# Screening films with (11-20) faces for a target minimum direct gap

This memo covers a search through 11 films with (11-20) faces for a minimum direct gap of 1.70 eV, with a tolerance of 0.06 eV. I run PBE calculations in VASP on one candidate at a time. Earlier calculations give the mean nearest-neighbour distance for each candidate, as follows.

| candidate | crystal structure | film | mean nearest-neighbour distance (Å) |
|---|---|---|---|
| LaYSb2(11-20) | R-3m | 4.5 Å | 3.009 |
| NaS(11-20) | P6_3/mmc | 4.5 Å | 2.440 |
| SrZn2As2(11-20) | P-3m1 | 8.5 Å | 2.626 |
| Zn5SeS4(11-20) | R3m | 7.8 Å | 2.313 |
| CdMoSnO6(11-20) | P312 | 5.3 Å | 1.893 |
| ScAlN2(11-20) | P3m1 | 8.3 Å | 1.913 |
| Al3Ga2N5(11-20) | – | 8 Å, Ga at the surface | 1.872 |
| Al2SbP(11-20) | R3m | 8.3 Å | 2.441 |
| K2Sn2SbAs(11-20) | P3m1 | 8.7 Å | 2.959 |
| Li2NbSbO6(11-20) | R-3 | 7.8 Å | 1.926 |
| AlInCdO4(11-20) | R3m | 6.7 Å | 1.979 |

Earlier results for films with (11-20) faces show that those with a larger mean nearest-neighbour distance mostly have a smaller minimum direct gap. This relation guides the choice among the candidates.

For LaYSb2(11-20), the first candidate, I get 0.95 eV. The value lies below the target, which points to a smaller mean nearest-neighbour distance. The next candidate is Al2SbP(11-20), with 2.441 Å, and it yields 1.24 eV. Since the result is below the target, I picked a crystal with a smaller mean nearest-neighbour distance: AlInCdO4(11-20), at 1.979 Å. It gives 1.30 eV. That is too low, so the next candidate should have a smaller mean nearest-neighbour distance. I chose Al3Ga2N5(11-20), whose mean nearest-neighbour distance is 1.872 Å. It gives 2.29 eV. The straight line through the last two results meets the target near a mean nearest-neighbour distance of 1.936 Å, so I ran Li2NbSbO6(11-20), whose mean nearest-neighbour distance of 1.926 Å is the closest left. It gives 2.01 eV. I stopped the search at this point. According to the results so far and the rule that guided the selection, a suitable crystal would need a mean nearest-neighbour distance between 1.926 Å and 1.979 Å. No remaining candidate on my list meets that condition. The nearest I reached was 2.01 eV, for Li2NbSbO6(11-20), over five runs in total.